At what pressure does the density of Fe5Co2Ni2Pd (P4/mmm) come to 8.840 g/cm³, within a tolerance of 0.030 g/cm³? This is settled by calculations at the PET-OMat-S level in UPET. Calculations are, however, available only at 0, 2, 4 and 6 GPa, so the answer must be drawn from these settings alone.

Starting at 2 GPa, one obtains 8.706 g/cm³. 6 GPa is the setting taken next. The reasoning is straightforward: the value is at present too low, and pressure raises the density. At 6 GPa the calculation gives 9.123 g/cm³.

Drawing a straight line through the two most recent results, one expects the target at roughly 3.3 GPa. At 4 GPa, the nearest available setting, the value is 8.844 g/cm³. The target of 8.840 g/cm³ is thereby met to within the tolerance, and the search stops here.